At which biaxial strain in the (0001) plane does the in-plane stress of InCuI4 (R-3m) reach 1.335 GPa, within 0.200 GPa? Calculations with PBE+D3(BJ) in the unnamed plane-wave code answer this. Runs are available only at -3, -1.5, +1.5 and +3 %.

The first run, at −3 %, gives −1.800 GPa. So far the value was too low. The next setting, +1.5 %, lies on the side indicated by the fact that more stretching needs more tensile stress. Its result was 0.699 GPa. A straight line through the last two runs reaches the target at about +2.6 %. The nearest available setting, +3 %, gives 1.295 GPa. The target of 1.335 GPa is met within the tolerance, and the search is complete.

The table below lists all runs described above, in the order in which they were made.

```
strain (%)  in-plane stress (GPa)
−3                         −1.800
1.5                         0.699
3                           1.295
```